Task: among 10 crystals of three elements, find one with a maximum zone-centre phonon frequency without LO shift of 779.7 cm⁻¹ ± 20.0 cm⁻¹. Candidates are calculated one by one with PBE in CP2K. The table below lists the volume per atom for each candidate, as obtained in earlier calculations.

| candidate | structure | volume per atom (Å³) |
|---|---|---|
| Cd3SeS2 | P3m1 | 27.45 |
| Li3AgSe2 | R-3m | 18.23 |
| Ba2SI2 | Ibam | 46.46 |
| NbCuO3 | R3c | 11.49 |
| TaNbO4 | Cmmm | 11.99 |
| CsSnBr3 | cubic perovskite | 42.08 |
| InAlSb2 | P3m1 | 33.44 |
| NbPbO3 | cubic perovskite | 13.79 |
| TaSiGe2 | R3m | 23.42 |
| HfNbO4 | C2/m | 14.04 |

For crystals of three elements, a larger volume per atom has mostly been found together with a lower maximum zone-centre phonon frequency without LO shift in earlier results. The next candidate was selected on this basis.

The first candidate is Ba2SI2. Its maximum zone-centre phonon frequency without LO shift comes out as 257.5 cm⁻¹.

To raise the value, TaSiGe2 is calculated (volume per atom 23.42 Å³, smaller): 365.4 cm⁻¹.

The value falls short of the target. A smaller volume per atom is chosen, that of TaNbO4 (11.99 Å³), giving 611.5 cm⁻¹.

Below target, hence a candidate with a smaller volume per atom: NbCuO3 (volume per atom 11.49 Å³) gives 773.9 cm⁻¹.

The crystal sought is therefore this one. No further candidates were examined.